The electron affinity was to come to 3.7 eV, within 0.1 eV, for one of 14 films that contain sulfur. The candidates were calculated singly with PBEsol in the unnamed code.

The table below lists the band gap of each candidate, taken from earlier calculations.

| candidate | crystal structure | film | band gap (eV) |
|---|---|---|---|
| WPbS4(001) | I4_1/a | 3.9 Å | 1.07 |
| MgCdHg3S5(100) | Imm2 | 6.2 Å | 0.91 |
| InAgS2(010) | Pna2_1 | 16.3 Å | 0.85 |
| MgZn4SeS4(11-20) | R3m | 3.9 Å | 2.67 |
| Zr2Ge4SO11(10-11) | – | 12 Å, S at the surface | 2.48 |
| ZnHgSeS(11-20) | R3m | 8.1 Å | 1.20 |
| Sr2ZnCu2S2O2(100) | I4/mmm | 7.9 Å | 0.82 |
| Cd5SeS4(11-20) | R3m | 8.3 Å | 1.59 |
| CuSbS2(100) | Pnma | 12.0 Å | 0.26 |
| Pb5TeSeS3(11-20) | R3m | 4.3 Å | 1.55 |
| Zn4TeSe2S(100) | I-42m | 5.7 Å | 2.09 |
| ThSO(100) | P4/nmm | 7.9 Å | 2.13 |
| Cu2SiS3(110) | Cmc2_1 | 10.9 Å | 1.04 |
| BaTiS4(001) | C2/c | 5.6 Å | 1.44 |

Earlier results for films that contain sulfur showed that those with a larger band gap mostly had a smaller electron affinity. This guided the choice of candidates.

The calculation for MgCdHg3S5(100), taken first, gave 4.5 eV. Since the value exceeded the target, Cd5SeS4(11-20), with its larger band gap of 1.59 eV, was taken next, giving 4.3 eV. The value was above the target. A larger band gap was needed, and ThSO(100), at 2.13 eV, gave 2.9 eV. A linear estimate from the last two results pointed to a band gap of about 1.82 eV. The nearest remaining candidate was Zn4TeSe2S(100) (2.09 eV), which gave 3.7 eV. This crystal met the target within the tolerance, so the search ended here.